Which biaxial strain in the (001) plane brings the volume per atom of Si5Ge3 (Amm2) to 21.675 Å³, give or take 0.050 Å³? The answer comes from PBEsol calculations in VASP. At present, the runs are limited to 0, +1.5, +3 and +4.5 %.

The search opens with a run at 0 %, which gives 20.932 Å³. It is known that stretching a crystal usually gives it more volume. With the current value too low, the next setting is +3 %, and it gives 21.640 Å³. Since this lies within the tolerance of the target, no further runs are needed.